For ScAlN2 (P-4m2), we look for the biaxial strain in the (001) plane that gives a Young's modulus of 152.34 GPa, to within 1.00 GPa. Each run is a PBEsol calculation in Quantum ESPRESSO. Only the settings -2.4, -1.6, -0.8 and 0 % are open to calculation, and no values in between can be tried.

The first run, at −1.6 %, gives 144.91 GPa. This is too low, and a single run does not tell us which way to go. A second run at −0.8 % gives 152.94 GPa. This result lies within the tolerance, which completes the search. An exact value of 152.34 GPa would lie, by interpolation, at about −0.860 %.